One candidate at a time, the density of 12 crystals of space group P4/mmm is calculated with PBE in the unnamed plane-wave code until one lies within 0.2 g/cm³ of 3.4 g/cm³.

The following table gives the mean atomic mass of each candidate, which is already known.

```
candidate,mean atomic mass (u)
TlPtN,138
GaBiTe2Se,123
Ta5N,153
BaHf3H2,112
AuPb5,205
Zn2Si2N,40
CuH3,17
Be3ReH,43
ZrTa2C2,95
MgTiF4,25
InCuO,65
Si2I,61
```

The choice draws on earlier results for crystals of space group P4/mmm: those with a higher mean atomic mass mostly show a higher density.

1. A first calculation, for GaBiTe2Se, yields a density of 6.3 g/cm³.
2. This is too high, so a crystal with a lower mean atomic mass is next: Si2I, with 61 u. It gives 4.3 g/cm³.
3. From a linear estimate through the last two results, the target lies near a mean atomic mass of 33 u. The closest remaining candidate is Zn2Si2N, at 40 u, which gives 3.4 g/cm³.

With this result, the crystal sought has been found.